The aim is to find the biaxial strain in the (001) plane at which Co3Ag (Pmmm) has an in-plane stress of -6.76 GPa, within 0.70 GPa. The in-plane stress is calculated with PET-OMat-S in UPET 0.3.1. The settings at which a run can be performed are -3, -1.5, +1.5 and +3 %, and no intermediate values are available.

The first run, at +3 %, gives 6.82 GPa. +1.5 % is chosen next because the value so far is too high and more stretching needs more tensile stress. It gives 3.39 GPa.

Fitting a straight line to the last two results puts the target near -2.9 %. The run is made at -3 %, the nearest available setting, and gives -6.40 GPa. That lies within the tolerance, so no further run is needed. Total: three runs.

For reference, the runs described above are listed below in order of execution.

```
strain (%)  in-plane stress (GPa)
3                            6.82
1.5                          3.39
-3                          -6.40
```